**The electron affinity of films that contain carbon: selection of a crystal with the wanted value**

The search covers 9 films that contain carbon, with a target electron affinity of 3.32 eV and a tolerance of 0.03 eV. Calculations are made with WC in SIESTA 5.4.2, one candidate at a time. Prior to these calculations, the structures had been relaxed with PBEsol.

For each candidate, the band gap from previous calculations is shown in the table below.

| candidate | crystal structure | film | band gap (eV) |
|---|---|---|---|
| Al2TeC(11-20) | R3m | 7.3 Å | 0.75 |
| VGaC2(11-20) | P6_3mc | 4.9 Å | 0.35 |
| Ga3InC3(11-20) | P-6m2 | 3.4 Å | 0.52 |
| SiC(110) | zinc blende | 10.8 Å, H-capped | 1.72 |
| SnGeSiC(11-20) | R3m | 3.7 Å | 0.82 |
| In2TeC(11-20) | R3m | 7.9 Å | 0.73 |
| Al4C3(11-20) | R-3m | 6.7 Å | 1.41 |
| SnC(110) | zinc blende | 8.9 Å, H-capped | 1.75 |
| Si5C(100) | Imm2 | 3.5 Å | 0.84 |

Earlier results for films that contain carbon show that those with a larger band gap mostly have a smaller electron affinity. This is used to guide the choice of candidates.

The first candidate is SnC(110), with an electron affinity of 2.70 eV.

Too low. A smaller band gap is chosen next, that of SnGeSiC(11-20) (0.82 eV), which yields 4.02 eV.

From a straight line through the two latest results, a band gap of about 1.31 eV is expected. Of the remaining crystals, Al4C3(11-20) (1.41 eV) is nearest, giving 3.31 eV.

The crystal sought is thus identified after three runs.